We ask at which biaxial strain in the (100) plane the mean nearest-neighbour distance of NbAs (I4_1md) reaches 2.643 Å within 0.002 Å, and answer this with SOGGA11 calculations in VASP. We compute this quantity only at -2.4, -1.2, 0, +1.2 and +2.4 %.

At 0 %, the calculation yields 2.633 Å. With the current value too low, we turn to +2.4 %, because stretching a crystal usually moves its atoms apart. This run yields 2.652 Å. From a linear estimate, the target lies at about +1.3 %. The nearest setting we can use is +1.2 %, and it yields 2.643 Å. This result lies within the tolerance, and the search ends.